### Screening crystals that contain selenium for a chosen density

Aim: find which of 14 crystals that contain selenium reaches a density of 4.30 g/cm³, give or take 0.20 g/cm³. Method PBE, program VASP, one crystal at a time.

The mean atomic mass is already known for every candidate:

\begin{tabular}{lr}
\hline
candidate & mean atomic mass (u) \\
\hline
PrYSe3 (R-3c) & 93.3 \\
TiTe3Se (Pm-3m) & 101.9 \\
Pb3Te2Se (P1) & 159.3 \\
PdPt3Se8 (P-1) & 110.3 \\
SeO (CsCl type) & 47.5 \\
CdHg3Se4 (P-4m2) & 128.8 \\
GaInSe (Immm) & 87.8 \\
MgZn2TeSe2 (P4mm) & 73.4 \\
W3Se2 (P-3m1) & 141.9 \\
Si4Se3 (Pmm2) & 49.9 \\
CdSnSe2 (P4/mmm) & 97.3 \\
Be4TeSe3 (Pm-3m) & 50.1 \\
ZnBeSe2 (P-6m2) & 58.1 \\
Zn2CdSeS2 (P-4m2) & 64.4 \\
\hline
\end{tabular}

Among crystals that contain selenium, a higher mean atomic mass has mostly gone with a higher density in earlier results, so I let the mean atomic mass guide my choice. I start with CdSnSe2: 6.50 g/cm³. Too high, so next a crystal with a lower mean atomic mass: Zn2CdSeS2, at 64.4 u. It gives 3.69 g/cm³. Drawing a straight line through the last two points, I expect the target near a mean atomic mass of 71.5 u. I take MgZn2TeSe2 (73.4 u) and get 4.30 g/cm³. This crystal meets the target of 4.30 g/cm³, and the search is over.